Search over biaxial strain in the (010) plane for a target strain normal to the plane in TaCo3Ir3Mo (Amm2)

Sought here is the biaxial strain in the (010) plane at which TaCo3Ir3Mo (Amm2) attains a strain normal to the plane of 0.53 %, within 0.10 %, as calculated with PBEsol in VASP. Only the following settings are available for the runs: -1.5, -0.75, +0.75 and +1.5 %.

The first run, at +1.5 %, gives -0.98 %. Because a crystal that is stretched in a plane usually gets thinner across it, a value that is too low calls for a move toward -0.75 %. The run there gives 0.58 %. This lies within the tolerance, and the search ends here.